Which pressure gives K2NaBiF6 (P4/mmm) the wanted lattice parameter a

Question: for which pressure is the lattice parameter a of K2NaBiF6 (P4/mmm) equal to 4.37 Å, within 0.01 Å? I settle it with calculations at the PBEsol level in VASP 6.6.1. Only the following settings can be computed: 0, 1.5, 3 and 6 GPa.

I start at 1.5 GPa, which gives 4.46 Å. 3 GPa is the next setting I try, because the value is too high and pressure usually shortens the lattice parameters. It yields 4.42 Å. A straight line through the last two runs reaches the target at about 4.9 GPa. The nearest available setting is 6 GPa, which gives 4.37 Å. The result lies within the tolerance, and I end the search.

Here is the full list of runs, kept in the order I ran them.

| pressure (GPa) | a (Å) |
|---|---|
| 1.5 | 4.46 |
| 3 | 4.42 |
| 6 | 4.37 |